We set out to find which biaxial strain in the (010) plane gives WMo3S8 (Pmm2) an effective hole mass of 0.756 mₑ, within 0.007 mₑ, by calculating with rev-vdW-DF2 in CP2K. The structures used here come from an earlier relaxation with PBE+D3(BJ), a different method from the one used for the values. Only certain settings are open to the calculations here, namely -1.6, -0.8, 0, +0.8 and +1.6 %.

The first run, at 0 %, gives 0.684 mₑ. The result lies below the target. To learn which way to move, we need a second point, so the next run is at +1.6 %. It comes out at 0.625 mₑ. On a straight line through the last two points, the target falls at about -1.95 %. The closest setting we can use is -1.6 %, and it yields 0.761 mₑ. That is within the tolerance, so the search stops here.

Here, for completeness, are all the calculations in the order they were done.

| strain (%) | hole mass (mₑ) |
|---|---|
| 0 | 0.684 |
| 1.6 | 0.625 |
| -1.6 | 0.761 |